The question is which of 10 films that contain vanadium has a density of states near the Fermi level of 1.282 states/eV per atom, to within 0.030 states/eV per atom. The density of states near the Fermi level is calculated for one candidate at a time with the unnamed code at the PBE level. The mean nearest-neighbour distance of every candidate is already known from previous calculations. The values are as follows.

\begin{tabular}{lrrr}
\hline
candidate & crystal structure & film & mean nearest-neighbour distance (Å) \\
\hline
V2SeO3(100) & – & 9 Å, Se at the surface & 1.9418 \\
VSi2(0001) & P6\_422 & 8.5 Å & 2.4816 \\
VPt3(111) & Cu3Au type & 6.8 Å & 2.7007 \\
VRuN(100) & I-4m2 & 4.0 Å & 1.9762 \\
VSiC2(11-20) & P3m1 & 6.3 Å & 1.8514 \\
VSiGe(110) & F222 & 6.1 Å & 2.4514 \\
HfVSi4(010) & Amm2 & 8.9 Å & 2.4898 \\
HfVN2(11-20) & P-6m2 & 7.4 Å & 2.0413 \\
TiVCo2Si2(100) & Pmn2\_1 & 5.4 Å & 2.3261 \\
VCrPt4(100) & C2/m & 8.4 Å & 2.6448 \\
\hline
\end{tabular}

For films that contain vanadium, previous results indicate that the density of states near the Fermi level tends to be higher when the mean nearest-neighbour distance is larger. This tendency informs which candidate is tried. The first candidate is VSiGe(110), whose density of states near the Fermi level comes out at 0.594 states/eV per atom. As the result falls short of the target, the next candidate should have a larger mean nearest-neighbour distance. VCrPt4(100), with 2.6448 Å, yields 0.926 states/eV per atom. This is too low, so a crystal with a larger mean nearest-neighbour distance is taken next: VPt3(111), whose mean nearest-neighbour distance is 2.7007 Å. It gives 1.294 states/eV per atom. The result agrees with the target of 1.282 states/eV per atom to within the tolerance, so this crystal is the one required.